Goal: an electron–phonon coupling constant of 0.644 for PdSb (NiAs type), within 0.006, by tuning the biaxial strain in the (0001) plane. Calculations: PBEsol in the unnamed plane-wave code. Runs are possible at 0, +1, +2 and +3 % and at no other setting.

The first run, at 0 %, gives 0.514. My starting point was already at the end of the range, and the result there was too low. That leaves only one direction to go, so the next run was +1 %, which gave 0.560.

The last two runs, joined by a straight line, point to about +2.8 %. The closest I can take is +3 %, which gives 0.642. Close enough to 0.644. Search done.